Matching a wanted band gap among crystals of space group P3m1 that contain phosphorus

Here the aim is to find, among 8 crystals of space group P3m1 that contain phosphorus, one with a band gap of 0.31 eV, within 0.05 eV. The calculations use PBEsol+D3 in SIESTA and cover one candidate at a time. The following table collects known values. It lists the volume per atom of each candidate, as found in earlier calculations.

```json
[
  {"candidate": "GaBP2", "volume per atom (Å³)": 15.6},
  {"candidate": "GaAlP2", "volume per atom (Å³)": 20.4},
  {"candidate": "AlInBiP", "volume per atom (Å³)": 28.4},
  {"candidate": "Al2BP3", "volume per atom (Å³)": 17.4},
  {"candidate": "Al2InP3", "volume per atom (Å³)": 22.0},
  {"candidate": "Cd2PCl", "volume per atom (Å³)": 26.2},
  {"candidate": "Al3SbAsP", "volume per atom (Å³)": 24.0},
  {"candidate": "Al2SbP", "volume per atom (Å³)": 24.5}
]
```

Among crystals of space group P3m1 that contain phosphorus, the volume per atom and the band gap mostly move in opposite directions. So a larger volume per atom points to a smaller band gap. This guides the next choice.

1. The first candidate is Al2InP3. Its band gap comes out as 1.13 eV.
2. Since this is too high, Cd2PCl is chosen next. Its volume per atom, 26.2 Å³, is larger. It gives 0.00 eV.
3. A linear estimate from the last two results places the target near a volume per atom of 25.0 Å³. The closest remaining candidate is Al2SbP (24.5 Å³). It gives 0.32 eV.

The result for Al2SbP is 0.32 eV. This meets the target.